### Searching over biaxial strain in the (110) plane for a target strain normal to the plane in ZrSnPb2O6 (P4mm)

The task is to find the biaxial strain in the (110) plane at which ZrSnPb2O6 (P4mm) has a strain normal to the plane of −0.38 %. A result within 0.08 % counts. We use PET-MAD-S 1.6 in UPET 0.3.1. Our choice is limited to -1, -0.5, +0.5 and +1 %. Any other setting is outside what we can compute.

First try: −1 %. This gives 0.79 %.
Physics tells us that a crystal that is stretched in a plane usually gets thinner across it. The value is too high, so we step to +0.5 %. The result is −0.37 %.
This is close enough to the target of −0.38 %. We stop here.